We look for the biaxial strain in the (010) plane that gives Al2In2SeS3 (Pm) a minimum direct gap of 1.587 eV, within 0.010 eV, using LDA calculations in GPAW. Before these calculations, the structures had been relaxed with another method, PBEsol. You may choose from -1.5, -0.75, 0, +0.75 and +1.5 %, and no other settings are possible.

A first calculation at 0 % yields 1.672 eV.

Next, to find out which way to move from a value that is too high, we run at +0.75 %: 1.755 eV.

Drawing a straight line through the last two results gives an estimate of about -0.77 %. We run at -0.75 %, the nearest available setting, and get 1.583 eV.

That is close enough to 1.587 eV to lie within the tolerance, so the search stops after three runs.